Which of the films that contain vanadium has the wanted maximum atomic spin moment

The question is which of the 10 films that contain vanadium reaches a maximum atomic spin moment of 1.87 μB within 0.05 μB. Each candidate gets its own calculation with r2SCAN in the unnamed code. For each candidate, the density of states near the Fermi level is already known from earlier calculations. The values follow.

```
candidate            crystal structure                     film  DOS within 0.2 eV of the Fermi level (states/eV per atom)
Zr2Ti3V10C10(11-20)                  –   7 Å, Zr at the surface                                                        0.4
VO2(101)                      P4_2/mnm                    7.2 Å                                                        0.2
Zr2TiVSi4(100)                       –    8 Å, V at the surface                                                        0.5
Sr2VO4(001)                     I4/mmm                    6.3 Å                                                        0.4
Zr3VW2C6(11-20)                      –    9 Å, V at the surface                                                        0.3
Ta5V3Pd(100)                         –   10 Å, V at the surface                                                        1.1
V4SeO7(110)                          –  13 Å, Se at the surface                                                        0.3
TiVGe4(110)                       F222                    8.5 Å                                                        0.4
VPt3(111)                   Cu3Au type                    6.8 Å                                                        1.1
Ti2VSi2Ge(010)                       –    9 Å, V at the surface                                                        0.6
```

Earlier results for films that contain vanadium show that a higher density of states near the Fermi level mostly goes with a larger maximum atomic spin moment. This guides the choice among the candidates. The first candidate is TiVGe4(110). Its maximum atomic spin moment comes out at 1.78 μB. Since this falls short of the target, the search moves to a higher density of states near the Fermi level. Zr2TiVSi4(100) has 0.5 states/eV per atom and gives 1.89 μB. Its value meets the target of 1.87 μB. This is the crystal that was looked for.